The task is to find, among 13 crystals that contain gold, one with a minimum optical phonon frequency of 56 cm⁻¹, to within 2 cm⁻¹. Each candidate is calculated separately with PBEsol in the unnamed plane-wave code. For each candidate, the bulk modulus is already known from previous calculations:

| candidate | structure | bulk modulus (GPa) |
|---|---|---|
| InAu2 | I4/mcm | 105.86 |
| Au2HgSiTe4 | I-42m | 54.79 |
| AgAuPdSn2 | P3m1 | 103.05 |
| Ni5AuSn6 | R-3 | 123.40 |
| In2Ni3Au | P6/mmm | 128.25 |
| NbAu3 | P4/mmm | 184.42 |
| In2AuSb3 | Imm2 | 47.04 |
| InCu2Au | P-3m1 | 115.91 |
| In2Cu2Au | P3m1 | 105.81 |
| AuSn3 | Cu3Au type | 70.68 |
| InAuSn | R-3m | 75.11 |
| Co2AuSn | P4/mmm | 185.55 |
| InAu2Sb | P-6m2 | 95.52 |

Earlier data on crystals that contain gold show a tendency that helps here. Those with a higher bulk modulus mostly also have a higher minimum optical phonon frequency, and the next candidate is chosen accordingly. First calculated is Co2AuSn, and the result is 94 cm⁻¹. Because this is too high, we try InCu2Au, which has a lower bulk modulus (115.91 GPa), and obtain 64 cm⁻¹. A straight line through the last two results puts the target at a bulk modulus of about 97.34 GPa. Of the candidates left, InAu2Sb comes nearest (95.52 GPa), and it gives 57 cm⁻¹. This is close enough to 56 cm⁻¹, so this crystal is the answer to the search.